Films with (0001) faces: selection by surface energy

The search covers 8 films with (0001) faces and seeks a surface energy of 0.870 J/m², within 0.080 J/m². Each step is one MEAM calculation in LAMMPS. From earlier calculations, the candidates have the following mean nearest-neighbour distances:

```
candidate    crystal structure    film  mean nearest-neighbour distance (Å)
Li(0001)                  R-3m   7.4 Å                                 3.02
Fe4Co(0001)               R-3m   4.1 Å                                 2.36
Ir(0001)                   hcp  20.0 Å                                 2.71
Ti(0001)                P6/mmm  13.2 Å                                 2.74
Ni(0001)                   hcp   8.2 Å                                 2.49
FeCo2(0001)          CdI2 type  18.5 Å                                 2.49
Ag(0001)              P6_3/mmc  11.7 Å                                 2.85
CoNi2(0001)          CdI2 type   6.0 Å                                 2.45
```

In earlier results for films with (0001) faces, mean nearest-neighbour distances and surface energies mostly move in opposite directions. A larger mean nearest-neighbour distance thus suggests a lower surface energy. Starting with Ti(0001), the calculation gives 2.183 J/m². The result is above the target. A larger mean nearest-neighbour distance is needed, so Li(0001) (3.02 Å) comes next and gives 0.369 J/m². Too low, so next a crystal with a smaller mean nearest-neighbour distance: Ag(0001), at 2.85 Å. It gives 0.825 J/m². The search is over: this is the crystal sought. Total: three runs.